The aim here is to identify, among 12 crystals that contain barium, a crystal whose effective electron mass equals 0.28 mₑ within 0.03 mₑ. Candidates are calculated one after another with PBEsol in VASP.

The candidates, together with their band gaps from earlier calculations, are listed below.

```
candidate,structure,band gap (eV)
Ba3PtO4,I4/mmm,1.7
BaO,rock salt,1.9
BaHfS3,P3m1,1.4
BaSrCl2F2,R-3m,3.8
Ba3SrTaNbS9,P3m1,0.4
BaZr2O5,C2/m,3.1
BaLaScO4,I4mm,2.9
BaCaSn4Pb2O12,P4/mmm,1.3
K2BaGeO4,I-4,2.8
BaCaTi2O6,I-42m,2.0
BaCaHf2O6,P4/mmm,3.6
Ba3Hf2PbO9,P4/mmm,1.0
```

Earlier results for crystals that contain barium show that those with a larger band gap mostly have a larger effective electron mass, and this guides the choice of candidates.

K2BaGeO4 is calculated first and gives 0.44 mₑ.

The result lies above the target. A candidate with a smaller band gap is therefore selected, namely BaCaTi2O6, at 2.0 eV, and its calculation yields 1.05 mₑ.

With BaCaTi2O6, the result moves away from the target, in contrast to what the rule of thumb suggests. Since the band gap is clearly not decisive by itself, the search is continued. Since the value exceeds the target, the next candidate should have a smaller band gap. The choice falls on Ba3Hf2PbO9 (1.0 eV), which gives 0.33 mₑ.

This result is too high, so a crystal with a smaller band gap is taken next: Ba3SrTaNbS9, with a band gap of 0.4 eV. It gives 0.30 mₑ.

Accordingly, this is the crystal that was looked for, and no further candidates need be examined.